How the thickness of a hydrogen-capped film with (110) faces sets the electron affinity of SiGe (zinc blende)

The aim here is to find the thickness of a hydrogen-capped film with (110) faces at which SiGe (zinc blende) has an electron affinity of 3.159 eV, give or take 0.030 eV, using calculations with optB88-vdW in SIESTA. The structures used here come from an earlier relaxation with r2SCAN, a different method from the one used for the values. The choice is limited, as the calculations can be carried out only at 3.9, 5.9, 7.8 and 9.8 Å.

The opening run is made at 9.8 Å and returns 3.424 eV. The search began at an extreme setting, and the result came out too high. That leaves settings on one side only. Trying 7.8 Å next gives 3.325 eV.

The direction was right but the step too short, so the next run goes further, to 5.9 Å, and yields 3.158 eV. This falls within the tolerance of the target, and the search ends after three runs.

Here, for completeness, are all the calculations in the order they were done.

```
thickness (Å),electron affinity (eV)
9.8,3.424
7.8,3.325
5.9,3.158
```